## Worked example: a target maximum zone-centre phonon frequency without LO shift among crystals that contain tungsten

Find, among 8 crystals that contain tungsten, one with a maximum zone-centre phonon frequency without LO shift of 491.9 cm⁻¹ within 10.0 cm⁻¹. Each candidate is calculated in turn with PET-OMat-S in UPET.

Start from volume per atom, known for each candidate from earlier calculations.

\begin{tabular}{lrr}
\hline
candidate & structure & volume per atom (Å³) \\
\hline
HfWO2 & P-6 & 12.672 \\
Ta5W3 & Im-3m & 17.350 \\
Ta2Nb2WSi5 & R-3m & 16.926 \\
WSi2 & I4/mmm & 13.673 \\
HfTa4W2C7 & R3m & 11.169 \\
TiPtRuW & P4mm & 15.609 \\
TiCo4Ir2W & Amm2 & 12.712 \\
ZrNbW2N4 & Pmm2 & 10.783 \\
\hline
\end{tabular}

Guide: in earlier results for crystals that contain tungsten, the maximum zone-centre phonon frequency without LO shift is mostly lower where the volume per atom is larger.

The search begins with Ta5W3, giving 187.5 cm⁻¹. The result is below the target, so we move to a smaller volume per atom and take HfWO2, at 12.672 Å³. Result: 492.8 cm⁻¹. Its value matches 491.9 cm⁻¹ within the tolerance, so this is the crystal looked for.